The question is this. At which biaxial strain in the (001) plane does the density of states near the Fermi level of CsFe2SiAs (I4mm) reach 0.861 states/eV per atom, within 0.006 states/eV per atom? Calculations with PBEsol in GPAW will answer it. The choice of setting is limited. A run can be made at 0, +0.5, +1 and +1.5 % only.

The first run, at +1 %, gives 0.907 states/eV per atom. The result lies too high. A single run cannot tell us the direction. A second run at +1.5 % gives 0.947 states/eV per atom. The last two runs define a straight line. It meets the target at roughly +0.42 %. The closest setting available is +0.5 %, with a result of 0.865 states/eV per atom. That value falls within the tolerance, and the search stops here.